We seek the strain along [0001] under uniaxial stress at which RuBiO3 (R3c) attains a density of 9.59 g/cm³, within 0.01 g/cm³, using PBE calculations in Quantum ESPRESSO. Calculations are, however, available only at -1.5, -0.75, 0, +0.75 and +1.5 %, so the answer must be drawn from these settings alone.

The calculation at +1.5 % returns 9.56 g/cm³. It is known that stretching a crystal usually lowers its density. As the result obtained so far is too low, the search moves accordingly to +0.75 %, where the value is 9.60 g/cm³. This falls within the tolerance, and the search concludes after two runs. By interpolation, the setting that gives precisely 9.59 g/cm³ is about +0.938 %.